For Sb2Se3 (Pnma), the biaxial strain in the (100) plane was sought at which the band gap equals 0.78 eV to within 0.01 eV, using VASP with rev-vdW-DF2. Of all conceivable settings, runs are possible only at -2.25, -1.5, -0.75 and 0 %.

At −0.75 %, the first calculation yielded 0.71 eV. Being below the target, this value calls for a second run to show which way to go. At −2.25 %, 0.55 eV was obtained. From a straight line through the last two points, the target is expected at approximately −0.09 %, so the nearest available setting, 0 %, was used next, giving 0.78 eV. The required value of 0.78 eV is reproduced within the tolerance. No further settings were tried.

The following table collects every run described in this section, ordered as they were made.

```
strain (%)  band gap (eV)
−0.75                0.71
−2.25                0.55
0                    0.78
```